## Finding the strain along [001] under uniaxial stress that sets the mean nearest-neighbour distance of Be12Pt (I4/mmm)

At what strain along [001] under uniaxial stress does the mean nearest-neighbour distance of Be12Pt (I4/mmm) reach 2.165 Å, to within 0.001 Å? We answer this with calculations using r2SCAN in the unnamed plane-wave code. It should be borne in mind that the computations are limited to 0, +0.75, +1.5 and +2.25 %.

We begin at 0 % and obtain 2.155 Å. As the current value is too low and stretching a crystal usually moves its atoms apart, the search moves to +1.5 %. This gives 2.163 Å. The last step went the right way but not far enough, so we go further, to +2.25 %. This gives 2.165 Å. That result is close enough to the target of 2.165 Å, and the search ends after three runs.